What share of Al replaced by In brings the band gap of Al2Ga2Sb3As (R3m) to 1.66 eV? We accept anything within 0.02 eV and find it with PBE0 calculations in VASP. Before any of this, the structures had already been relaxed with r2SCAN. Keep in mind that runs are possible only at 0, 16.7, 66.7 and 83.3 %, and at no other setting.

We begin at 83.3 %, which gives 1.15 eV. Starting at the edge of the available settings gave a value below what we want. Nothing lies past that edge, so the search can only continue inward, with 66.7 %. That run gives 1.22 eV. Closer, but not there yet. Going further, to 0 %, gives 1.69 eV.

Now the target is bracketed by 0 % and 66.7 %. The next run is at 16.7 %, in between, and it gives 1.65 eV. That falls within the tolerance, so we are done. If we interpolate between the runs, we would hit exactly 1.66 eV at about 12.5 %.